**Films that contain carbon: selection by ionisation energy**

A search was made among 11 films that contain carbon for an ionisation energy of 6.05 eV, within 0.08 eV, with each candidate calculated in turn using PBEsol in the unnamed code. Earlier calculations had already provided the band gap for each candidate, as shown below.

| candidate | crystal structure | film | band gap (eV) |
|---|---|---|---|
| GeSn5C4(11-20) | R3m | 3.7 Å | 0.7 |
| Si5Ge4C(100) | Imm2 | 3.7 Å | 0.7 |
| Ge2SnC3(010) | Imm2 | 10.0 Å, H-capped | 1.8 |
| Si2CN4(010) | P2_1/m | 5.5 Å | 2.4 |
| AlInCO(11-20) | P3m1 | 3.5 Å | 1.1 |
| KSrCO3F(11-20) | P-6m2 | 5.2 Å | 3.7 |
| Al2TeC(11-20) | R3m | 9.0 Å | 0.4 |
| HfSiC2(11-20) | – | 10 Å, Hf at the surface | 0.8 |
| ZnCN2(110) | I-42d | 9.3 Å | 3.2 |
| Na5LiC6(010) | Imm2 | 6.1 Å | 3.4 |
| SiC(100) | C2/m | 14.9 Å | 0.3 |

In earlier results for films that contain carbon, crystals whose band gap was larger mostly also had a higher ionisation energy. Candidates were chosen with this in mind.

For Al2TeC(11-20), the first candidate, the calculated ionisation energy was 4.45 eV. The value lay below the target, so the search moved to a larger band gap. For ZnCN2(110), with 3.2 eV, the calculation gave 6.18 eV. The value lay above the target, so the search moved to a smaller band gap. For Si2CN4(010), with 2.4 eV, the calculation gave 6.05 eV. The value agreed with the target of 6.05 eV, so this crystal was taken as the one sought.